We have 12 crystals that contain sulfur. We want one whose effective electron mass is 0.26 mₑ, give or take 0.01 mₑ. Candidates are calculated one by one with r2SCAN+D4 in VASP. The geometries come from an earlier relaxation with PBEsol.

The table shows the band gap for every candidate, taken from earlier calculations.

| candidate | structure | band gap (eV) |
|---|---|---|
| Li6HS2I | C2 | 3.6 |
| LiBePS4 | I-4 | 3.1 |
| Mg4Te2SeS | Cm | 2.5 |
| K5Na3S4 | P-43m | 2.8 |
| AlInS3 | R32 | 2.2 |
| Zn2Cd3Se2S3 | Cm | 1.6 |
| NaBiSeS | R3m | 1.7 |
| Mg4Te2SeS | P1 | 2.6 |
| K3Na5S4 | P-43m | 2.9 |
| MgS | P6_3mc | 4.2 |
| K7NaS4 | P-43m | 2.8 |
| AlGaIn2S6 | R3 | 1.6 |

Earlier results for crystals that contain sulfur show a pattern. Those with a larger band gap mostly have a larger effective electron mass. This guides our choice.

1. First up is K5Na3S4, with a result of 0.35 mₑ.
2. This is above the target. Next comes Mg4Te2SeS (P1), whose band gap is smaller: 2.6 eV. It gives 0.27 mₑ.

The search ends here. This crystal is the one.